Which of 12 crystals of space group Cm has a formation energy of -2.95 eV/atom, within 0.10 eV/atom? We calculate the formation energy one candidate at a time with r2SCAN in VASP 6.6.1.

From earlier calculations, the mean nearest-neighbour distance is already known for every candidate:

| candidate | mean nearest-neighbour distance (Å) |
|---|---|
| Sc3AlIn3N7 | 2.202 |
| MgZnGe2O4 | 1.940 |
| K2BrCl | 3.190 |
| Si5Ge7 | 2.388 |
| MgZnAl4O8 | 1.889 |
| Y3Sc2InN6 | 2.312 |
| ZrHfTi2Si8 | 2.522 |
| Sn2Sb2Te4Se | 2.865 |
| Ti4Pb2ClO9F | 2.013 |
| AlGa2BP4 | 2.173 |
| Al4AsP3 | 2.377 |
| In4SbAs3 | 2.669 |

For crystals of space group Cm, earlier calculations suggest that the mean nearest-neighbour distance and the formation energy tend to rise together: a larger mean nearest-neighbour distance mostly means a higher formation energy. That guides which candidate to try.

The search begins with ZrHfTi2Si8. Its formation energy is -0.57 eV/atom.

The value lies above the target, and MgZnAl4O8, whose mean nearest-neighbour distance of 1.889 Å is smaller, is tried next. The result is -2.97 eV/atom.

This crystal meets the requirement, which finishes the search after two runs.